Which of 12 films that contain arsenic has an ionisation energy of 5.52 eV, within 0.05 eV? The ionisation energy is calculated for one candidate at a time with HSE06 in VASP 6.6.1. The crystal structures were relaxed beforehand with a different method, PBE. From earlier calculations, the band gap of every candidate is already known:

```
candidate        crystal structure                   film  band gap (eV)
Al5AsP3N(100)                    –  8 Å, N at the surface          2.047
Al5As2P3(11-20)                R3m                  5.9 Å          1.006
Cd2AsBr(11-20)                P3m1                  9.0 Å          1.519
AlInSbAs(11-20)                R3m                  4.4 Å          2.136
Al4SbAs3(11-20)                R3m                 10.4 Å          1.171
Al2AsP(100)                  P-4m2                 17.9 Å          1.729
Al3SbAsP(010)                 Imm2                  8.2 Å          1.411
LiCdAs(110)           half-Heusler                 11.2 Å          1.047
Al5SbAs3P(010)                Imm2                  4.1 Å          2.066
BeSnAs2(11-20)                 R3m                  8.0 Å          0.930
PbAs2O6(11-20)               P-31m                  5.0 Å          4.889
K4BeAsP(11-20)                 R3m                 14.2 Å          0.950
```

To decide which candidate to try, we use what is known about films that contain arsenic. Earlier results show that those with a larger band gap mostly have a higher ionisation energy.

The first candidate is AlInSbAs(11-20). Its ionisation energy comes out as 5.58 eV. This is too high, so the next candidate should have a smaller band gap. We take Al5SbAs3P(010), whose band gap is 2.066 eV. It gives 5.51 eV. This crystal meets the target of 5.52 eV within the tolerance. The search ends here, after two runs.